## Searching crystals that contain oxygen for a wanted Debye temperature

Using VASP with PBEsol, I went through 13 crystals that contain oxygen one at a time to find one with a Debye temperature of 395.35 K, within 8.00 K.

Here is the volume per atom for each candidate, taken from earlier calculations.

| candidate | volume per atom (Å³) |
|---|---|
| TiSO (P2_13) | 12.93 |
| La2LuScO6 (P-6m2) | 15.31 |
| Mg2GeO4 (P-3m1) | 11.01 |
| SiGeSn2O8 (I-4m2) | 11.11 |
| Ca2TaBiO6 (C2/m) | 13.82 |
| ScInCu2O4 (R-3m) | 13.13 |
| SrSc2TiO6 (Imm2) | 12.24 |
| LiInO2 (I4_1/amd) | 10.91 |
| Hf2SiGeO8 (I-4m2) | 11.10 |
| Ca2PdO3 (Immm) | 12.93 |
| ZrHfCO (P3m1) | 12.09 |
| BaSr2Ti3O9 (P-3m1) | 12.07 |
| Ga3As2PO12 (C2) | 13.56 |

Guide for the choice: in earlier results for crystals that contain oxygen, those with a larger volume per atom mostly have a lower Debye temperature. The first run is for Hf2SiGeO8: 552.91 K. The result is above the target, so the next candidate should have a larger volume per atom. ScInCu2O4 has 13.13 Å³ and comes out at 389.17 K. ScInCu2O4 meets the target of 395.35 K with 389.17 K, after two runs.